Biaxial strain in its plane as a control of the maximum zone-centre phonon frequency without LO shift in ZrTiTe2Se2 (single layer)

For ZrTiTe2Se2 (single layer), we seek the biaxial strain in its plane giving a maximum zone-centre phonon frequency without LO shift of 247.95 cm⁻¹, with a tolerance of 1.00 cm⁻¹, from PET-MAD-S 1.6 calculations carried out in UPET 0.3.1. Calculations are available only at 0, +0.75, +1.5 and +3 %.

Starting at 0 %, we obtain 266.85 cm⁻¹. Because the first run, at the end of the range, produced a value above the target, the search continued on the only side left. The run at +1.5 % gave 256.77 cm⁻¹.

The linear estimate from the last two runs places the target near +2.81 %. We run at +3 %, the closest available setting, and obtain 247.31 cm⁻¹. The result meets the target of 247.95 cm⁻¹ within the tolerance, ending the search after three runs.

All runs are collected in the table below, in the order of execution.

```json
[
  {"strain (%)": 0, "max. phonon at Γ, no LO shift (cm⁻¹)": 266.85},
  {"strain (%)": 1.5, "max. phonon at Γ, no LO shift (cm⁻¹)": 256.77},
  {"strain (%)": 3, "max. phonon at Γ, no LO shift (cm⁻¹)": 247.31}
]
```